This report covers a search among 13 crystals that contain sodium for a formation energy of −2.4040 eV/atom within 0.0800 eV/atom. Each candidate is calculated separately with MACE-MPA-0 in MACE 0.3.16.

Table of mean nearest-neighbour distances for all candidates, taken from earlier calculations:

```
candidate    structure  mean nearest-neighbour distance (Å)
NaVS2             R-3m                                2.548
Na2AgSn       P6_3/mmc                                3.053
Na3LiO2          Pn-3m                                2.350
NaTi2BiO6           R3                                1.978
NaLaHf2Te6        Amm2                                2.881
NaTaNbAgO6          R3                                2.029
NaCu4S3O          P3m1                                2.185
NaCl         rock salt                                2.857
NaLaTi2Se6        Amm2                                2.573
Na2SeO4           Cmcm                                1.869
K4Na4ICl3O2       Amm2                                2.497
Na2O          P6_3/mmc                                2.418
Na2S          P6_3/mmc                                2.849
```

Among crystals that contain sodium, a larger mean nearest-neighbour distance has mostly gone with a higher formation energy in earlier results, and the search uses this to choose the next candidate. Run 1: Na2S, −0.9790 eV/atom. Above target. The next candidate, NaTaNbAgO6, has a smaller mean nearest-neighbour distance of 2.029 Å and returns −2.3674 eV/atom. The value agrees with −2.4040 eV/atom within tolerance, which identifies this crystal as the one being searched for.